**Finding the biaxial strain in the (0001) plane that gives Sb2Te3 (R-3m) the right volume per atom**

The question is which biaxial strain in the (0001) plane gives Sb2Te3 (R-3m) a volume per atom of 32.862 Å³, within a tolerance of 0.070 Å³. Each step is a calculation with PET-MAD-S 1.6+D3(BJ), carried out in UPET. Because runs can only be performed at -2, -1, 0, +1 and +2 %, the question comes down to choosing among these settings.

To begin with, a run at -1 % gives 32.502 Å³. It is known that stretching a crystal usually gives it more volume. Since the value found so far is too low, the search shifts accordingly to +1 %, where the result is 33.166 Å³.

Fitting a straight line to the last two points puts the target near +0.1 %. At 0 %, the nearest setting available, the result is 32.882 Å³. That is within the tolerance, so the search ends there, after three runs.